You want to know which of 14 crystals that contain iodine comes to a density of 5.386 g/cm³, give or take 0.100 g/cm³. I work through them one at a time with PBE+D3(BJ) in the unnamed plane-wave code.

For each candidate, the mean atomic mass is already known. The table gives it.

\begin{tabular}{lrr}
\hline
candidate & structure & mean atomic mass (u) \\
\hline
Hg2AsI & R3m & 151 \\
BeIBr & Ima2 & 72 \\
MoPI & P6\_3mc & 85 \\
MgCdI4 & C2/m & 107 \\
LaY3Ge2I4 & Pm & 106 \\
Bi2SI2O & P-4m2 & 120 \\
CdPbI4 & P3m1 & 138 \\
Sb2PI2Cl & Pmc2\_1 & 94 \\
PbI2 & CdI2 type & 154 \\
NbI2O & C2 & 91 \\
BiSbI & Cm & 153 \\
LiAsI4 & C2/m & 98 \\
Hg3AsSe3SI & P6\_3mc & 119 \\
CuI2 & P4/mmm & 106 \\
\hline
\end{tabular}

Earlier results for crystals that contain iodine show that those with a higher mean atomic mass mostly have a higher density, and I use that to guide the choice. LiAsI4 goes first, at 5.054 g/cm³. The result falls short, so a crystal with a higher mean atomic mass comes next. For LaY3Ge2I4 (106 u) I get 5.344 g/cm³. This meets the target 5.386 g/cm³ within the tolerance, and the search ends with this crystal.